Which of 12 crystals that contain mercury has a mean nearest-neighbour distance of 2.58 Å, within 0.02 Å? The mean nearest-neighbour distance is calculated for one candidate at a time with PBEsol in VASP 6.6.1. The candidates are listed below together with their mean atomic mass, which does not need to be calculated.

```
candidate           mean atomic mass (u)
Zn7HgTe2S6 (P3m1)                   69.1
MgHgO2 (R3m)                        64.2
Hg2AsI (R-3m)                      150.8
Cd2HgF6 (Immm)                      59.9
VAl4HgSe8 (F-43m)                   70.8
GaInHgTe4 (Ama2)                   127.9
CdHg3Se2S2 (P3m1)                  117.0
Cu2HgSnTe4 (C2)                    119.6
ZnHgSnSe4 (I-4)                    100.1
Mg5Hg3SeS7 (P3m1)                   64.2
HgPdPb2O4 (P4/mmm)                  98.2
Cd3HgTe2S2 (P3m1)                  107.1
```

Previous results for crystals that contain mercury point to a common trend, in which candidates with a higher mean atomic mass mostly have a larger mean nearest-neighbour distance. This trend is used to pick the next candidate.

1. The first crystal to be calculated is VAl4HgSe8, and the result is 2.53 Å.
2. The last result falls short of the target, so HgPdPb2O4 is calculated next, with a higher mean atomic mass of 98.2 u. It gives 2.15 Å.
3. Contrary to the rule of thumb, HgPdPb2O4 lies further from the target than the previous candidate. This shows that the mean atomic mass is not the only factor, and the search goes on. To bring the value up, the next candidate should have a higher mean atomic mass. The choice is Hg2AsI, at 150.8 u, which gives 2.89 Å.
4. By a straight line through the two latest results, the target lies near a mean atomic mass of 128.8 u. So next is GaInHgTe4, at 127.9 u: 2.70 Å.
5. The last two results, joined by a straight line, meet the target at a mean atomic mass of about 113.4 u. Of the remaining crystals, CdHg3Se2S2 (117.0 u) is closest. It gives 2.57 Å.

This crystal is the one that was looked for, so the search ends here.